## Finding a crystal with a given minimum direct gap among crystals that contain silicon

In this example we search 11 crystals that contain silicon for a minimum direct gap of 1.48 eV, allowing 0.10 eV, and we calculate the minimum direct gap of one candidate at a time with PBE in Quantum ESPRESSO 7.5.

From earlier calculations we already know the mean nearest-neighbour distance of each candidate, as listed in the following table.

```
candidate,mean nearest-neighbour distance (Å)
HfZn4Si2GeN8 (P1),1.8666
SiPb2O4 (I4/mmm),2.0490
Si6GeC7 (I-4m2),1.9039
Ba2TiSi2O8 (P4bm),1.8037
Sc2Si2O7 (C2/m),1.7230
Si6GeSn (R3m),2.4217
TiSi4C5 (I-4m2),1.9129
Hf3Si3N8 (R3),1.8104
SnSiO4 (Pmn2_1),1.8744
Ca2SiO4 (I4/mmm),1.9537
Li2MgSi2O6 (R-3),1.7201
```

Our choice is guided by earlier results for crystals that contain silicon, in which a larger mean nearest-neighbour distance mostly went along with a smaller minimum direct gap.

For the first candidate, TiSi4C5, the minimum direct gap comes to 1.05 eV. To raise the result, a candidate with a smaller mean nearest-neighbour distance is selected: HfZn4Si2GeN8 (1.8666 Å), giving 2.72 eV. The straight line through the two most recent results reaches the target at a mean nearest-neighbour distance of about 1.9010 Å. Choosing the nearest remaining crystal, Si6GeC7 with 1.9039 Å, we find 1.43 eV. With this result inside the tolerance, we have found the crystal we were looking for.